# Share of Sn replaced by Pb as a control on the lattice parameter b of Ge2Sn3C (I-4m2)

Using PBEsol in VASP, we searched for the share of Sn replaced by Pb giving a lattice parameter b of 5.9351 Å for Ge2Sn3C (I-4m2), to within 0.0100 Å. The search was limited to the settings for which runs were possible, namely 0, 16.7, 66.7, 83.3 and 100 %.

A first run at 83.3 % gave 5.8929 Å. The result fell short of the target. To find the direction, a second run followed at 66.7 %, which gave 5.8186 Å.

From a straight line through the last two points, the target lay at about 93 %. The run at 100 %, the nearest setting, gave 5.9322 Å. This was within the tolerance, and the search ended after three runs.